Using r2SCAN in VASP, I searched for the biaxial strain in the (001) plane at which Mo2N (I4_1/amd) has a density of 9.67 g/cm³, within 0.02 g/cm³. Calculations are possible at -2, -1, 0, +1 and +2 % only, and at no other setting.

A first calculation at 0 % gives 9.50 g/cm³. So far the value is too low. Since stretching a crystal usually lowers its density, I moved to -1 %, which gives 9.58 g/cm³. A straight line through the two latest runs points to about -2.1 %. The nearest available setting is -2 %, where I obtained 9.67 g/cm³. With this result the search is finished, after three runs in total.